Which of the sheets that contain platinum reaches the target minimum direct gap

Which of 11 sheets that contain platinum reaches a minimum direct gap of 2.056 eV within 0.040 eV? We answer this by calculating each candidate in turn with PBEsol in VASP.

Earlier calculations give the mean nearest-neighbour distance of each candidate, as the table lists.

| candidate | mean nearest-neighbour distance (Å) |
|---|---|
| PtO2 | 2.0289 |
| PtS2 | 2.3750 |
| PdPtSe2S2 | 2.2799 |
| ZrPtSnSe6 | 2.5609 |
| Pt2SnSe6 | 2.5193 |
| PtSn2Se2S4 | 2.4759 |
| Pt2SnS6 | 2.3973 |
| Pt3SnSe8 | 2.5204 |
| PtAsF | 2.3328 |
| TiPtSe2S2 | 2.4375 |
| Hf4PtSnS12 | 2.4606 |

The choice follows a trend in earlier results for sheets that contain platinum: a larger mean nearest-neighbour distance usually comes with a smaller minimum direct gap.

1. The first candidate is Pt3SnSe8, and its minimum direct gap comes out as 1.228 eV.
2. Too low. The next candidate, PtAsF, has a smaller mean nearest-neighbour distance (2.3328 Å) and yields 2.049 eV.

This crystal is the one the search looks for, so it ends here.